Calculations with PET-OMat-S in UPET are made, one candidate after another, to find which of 10 crystals of two elements reaches a mean nearest-neighbour distance of 2.4870 Å within 0.0200 Å. Each candidate is listed below with its mean atomic mass, a quantity already known:

```
candidate             mean atomic mass (u)
V3Al (Pm-3n)                         44.95
Cr5W3 (Cmm2)                        101.44
Ga4Ni (I4/mmm)                       67.52
RhIr3 (C2/m)                        169.89
Zr2Zn (I4/mmm)                       82.61
Cd2Pt (antifluorite)                139.97
AlH3 (R-3c)                           7.50
Hg3Sb2 (Pn-3m)                      169.06
HfPd5 (F-43m)                       118.43
Ni3P (Cu3Au type)                    51.76
```

The choice follows a trend seen in earlier results for crystals of two elements, in which a higher mean atomic mass mostly goes with a larger mean nearest-neighbour distance.

1. The first calculation concerns Ga4Ni, and the result is 2.4560 Å.
2. This is too low, so a crystal with a higher mean atomic mass is taken next: Cr5W3, whose mean atomic mass is 101.44 u. It gives 2.4973 Å.

This crystal therefore meets the requirement, and the search ends.